Target: a volume per atom of 17.312 Å³ for NbMo3S8 (Imm2), within 0.010 Å³. The strain along [100] under uniaxial stress is varied. Runs use PBE+D3(BJ) in VASP. Runs are available only at -2.4, -1.6, -0.8 and 0 %.

Starting at 0 % gives 17.500 Å³. The value so far is too high. Since stretching a crystal usually gives it more volume, the next setting is -0.8 %. It gives 17.407 Å³. The last two runs, joined by a straight line, point to about -1.62 %. The closest available setting is -1.6 %, which gives 17.314 Å³. That is close enough to 17.312 Å³. Search done after three runs.